The task is to find, among 11 crystals that contain hafnium, one with a mean nearest-neighbour distance of 1.81 Å (within 0.04 Å). Candidates are calculated one by one using PET-OMat-S in UPET.

The candidates and their known mean atomic mass are as follows.

```
candidate    structure  mean atomic mass (u)
YZr2Hf            Pmm2                   112
HfTiCuSb3         Pmm2                   109
HfTi3Si2Ge2       Pmmm                    65
HfTaSi4           F222                    79
HfVB2           Pmn2_1                    63
Zr2HfTiSi4        Pmm2                    65
HfV2H4          I4_1/a                    41
Hf2Cr3N5        I4/mmm                    58
HfSi2C3         P6_3mc                    45
Zr3HfN4          Pm-3m                    64
Hf2Ti3B2C3          Cm                    56
```

Among crystals that contain hafnium, a higher mean atomic mass has mostly gone with a larger mean nearest-neighbour distance in earlier results. That guides the choice here.

The first candidate is HfTaSi4. Its mean nearest-neighbour distance comes out at 2.59 Å.

The last result sits above the target. Next comes HfV2H4, with its lower mean atomic mass of 41 u, and it gives 1.83 Å.

This crystal meets the target, and we stop.